We have 12 films with (111) faces. We want one with a work function of 3.84 eV, give or take 0.05 eV. Each candidate is calculated separately with PBE in Quantum ESPRESSO 7.5.

Earlier calculations already give the mean nearest-neighbour distance for each candidate. The table shows them.

```
candidate    crystal structure                     film  mean nearest-neighbour distance (Å)
In5Au2(111)                  –   8 Å, Au at the surface                                2.997
Co(111)                    fcc                   14.2 Å                                2.460
Ta(111)                    bcc                   12.5 Å                                2.751
Ir(111)                    fcc                   11.2 Å                                2.702
Al3In2(111)                  –  12 Å, In at the surface                                2.858
HfRh3(111)          Cu3Au type                    6.8 Å                                2.730
Zr3Al(111)          Cu3Au type                    7.6 Å                                3.023
Sn(111)                    fcc                   13.9 Å                                3.274
Ni(111)                    fcc                    8.1 Å                                2.466
FeNi3(111)          Cu3Au type                    8.2 Å                                2.453
Fe3Pd(111)          Cu3Au type                    8.6 Å                                2.589
Ru(111)                    fcc                    4.4 Å                                2.536
```

For films with (111) faces, a larger mean nearest-neighbour distance mostly goes with a smaller work function. That is what earlier results show. So it guides which candidate we pick.

We start with HfRh3(111). The result is 4.66 eV. Too high. We move to Zr3Al(111), whose mean nearest-neighbour distance is larger at 3.023 Å. That gives 4.01 eV. Above target. We go to Sn(111), with its larger mean nearest-neighbour distance of 3.274 Å, and get 3.84 eV. That result falls inside the tolerance. The search ends here with this crystal, after three runs.